The question now is which of 8 crystals of space group F-43m that contain silver has a product of resistivity and mean free path of 21.7 ×10⁻¹⁶ Ω m², to within 0.3 ×10⁻¹⁶ Ω m². I calculate the product of resistivity and mean free path with PBE in VASP, one candidate at a time. From earlier calculations I already know the Fermi velocity of each candidate:

| candidate | mean Fermi velocity (×10⁵ m/s) |
|---|---|
| Sc2AgSn | 1.418 |
| AlCoAgIr | 2.638 |
| Sc2AlAg | 1.515 |
| Li2AgSn | 9.914 |
| AlCoAgRu | 2.479 |
| GaAg2Pt | 10.165 |
| Li2AgPb | 9.787 |
| Ni2AgSn | 5.643 |

Among crystals of space group F-43m that contain silver, a higher Fermi velocity has mostly gone with a smaller product of resistivity and mean free path in earlier results, so I let that steer the search. The first candidate is Li2AgSn. It gives 12.3 ×10⁻¹⁶ Ω m². The result is too low. The next candidate should have a lower Fermi velocity, so I take Sc2AlAg, with 1.515 ×10⁵ m/s, and obtain 21.9 ×10⁻¹⁶ Ω m². That is within the tolerance, so this is the crystal I was looking for.